The question for SbAs (R3m) is at which thickness of a film with (11-20) faces its mean nearest-neighbour distance reaches 2.598 Å, within 0.003 Å. We answer it with PBEsol calculations in VASP 6.6.1. The settings available for runs are 6.1, 10.1, 14.2 and 18.3 Å, and only those.

Starting point: 10.1 Å, which gives 2.641 Å.

Since the result is too high and a single run gives no direction, we add a run at 6.1 Å, which gives 2.597 Å. Good enough: it is inside the tolerance band around 2.598 Å, so no further runs are needed.